Using GPAW with PBE+D3, 8 crystals that contain aluminium are screened one at a time for an effective electron mass of 0.180 mₑ, within 0.006 mₑ. The crystal structures had been relaxed with PBE before these calculations.

For each candidate, the minimum direct gap is already known from earlier calculations:

| candidate | structure | minimum direct gap (eV) |
|---|---|---|
| Ga3AlN4 | Pm | 2.310 |
| Al5AgSe8 | F-43m | 0.424 |
| Al2AsP | Pm | 1.411 |
| Al2Ga3InN6 | P3m1 | 1.068 |
| AlGaTlP3 | Imm2 | 0.737 |
| AlGa2InO6 | R3 | 2.568 |
| Al2SbAs | R3m | 0.369 |
| AlIn3O6 | Cm | 1.006 |

Within crystals that contain aluminium, the minimum direct gap and the effective electron mass have tended to rise together: those with a larger minimum direct gap mostly have a larger effective electron mass. This informs the choice.

First up is Al2Ga3InN6, at 0.190 mₑ.

Next, AlGaTlP3, picked for its smaller minimum direct gap of 0.737 eV because the last value was too high. It returns 0.074 mₑ.

The next choice follows a straight line through the last two results, which reaches the target at a minimum direct gap near 1.039 eV. Nearest remaining is AlIn3O6 (1.006 eV), with 0.178 mₑ.

This is the crystal the search was looking for, so it ends here.